We want to know at which biaxial strain in the (001) plane the strain normal to the plane of K2TaNbO6 (P4mm) reaches -0.713 %, within 0.200 %. We answer this with PET-MAD-S 1.6+D3(BJ) calculations in UPET 0.3.1. Runs are available at -1.6, -0.8, +0.8 and +1.6 % and at no other settings.

The search opens with a run at -1.6 %, which gives 1.851 %. The value obtained so far is too high. Since a crystal that is stretched in a plane usually gets thinner across it, the next run uses -0.8 %, which gives 0.833 %. A straight line through the last two runs reaches the target at about +0.41 %. The nearest available setting is +0.8 %, which gives -0.704 %. With this result inside the tolerance, we stop after three runs.